Screening crystals of space group R3m for a chosen band gap

Out of 12 crystals of space group R3m, which has a band gap of 0.998 eV, within 0.100 eV? I computed candidates one after another with PBE in Quantum ESPRESSO 7.5. Each candidate's formation energy, from earlier calculations:

```
candidate      formation energy (eV/atom)
LiFe3Co3Si3Ge                      −0.318
Ti2Si3C5                           −0.187
SrCu4TeC                            0.184
Al2In5As3P4                        −0.294
ScBiO3                             −2.327
MgGeN2                             −0.359
GaInCdO4                           −1.476
Si3C2                               0.452
In2AsP                             −0.235
SiGe4Sn5                            0.113
Cd6PbS7                            −0.594
CaHfO2F2                           −3.573
```

Earlier results for crystals of space group R3m show that a higher formation energy mostly goes with a smaller band gap, which guides the choice here.

ScBiO3 goes first and gives a band gap of 2.860 eV.

Above the target. A higher formation energy is tried with Cd6PbS7 (−0.594 eV/atom), which gives 1.065 eV.

That is the one, so no further candidates need to be checked.